The question addressed is which of 9 crystals that contain gallium has a minimum direct gap of 0.72 eV, within 0.06 eV. The minimum direct gap is calculated one candidate at a time with PBE in CP2K 2026.2.

For each candidate, the volume per atom has been determined in earlier calculations. These values are collected in the table below.

```
candidate          volume per atom (Å³)
AlGaInN3 (Imm2)                   12.78
VGaSb4S10 (Cm)                    25.70
Al4GaIn2N7 (Imm2)                 12.26
Ga2CS (R3m)                       16.72
GaAlN2 (R-3m)                      9.14
GaIn2BiO6 (R3)                    13.32
ScGaN2 (I4_1/amd)                 10.81
LuGaAg2O4 (C2/m)                  14.43
YGaP2 (P-4m2)                     26.09
```

The selection is guided by a trend seen in earlier results for crystals that contain gallium: where the volume per atom is larger, the minimum direct gap is mostly smaller.

1. A first calculation was made for LuGaAg2O4, giving 1.07 eV.
2. Since the result was too high, Ga2CS was chosen next for its larger volume per atom of 16.72 Å³. A value of 1.10 eV was obtained.
3. Contrary to the rule of thumb, Ga2CS gave a value further from the target, which shows that the volume per atom does not decide the matter alone. The search was then continued. Since the result was too high, VGaSb4S10 was chosen next for its larger volume per atom of 25.70 Å³. A value of 0.75 eV was obtained.

The result matches the target, 0.72 eV, and this crystal is accepted. The search is completed after three runs.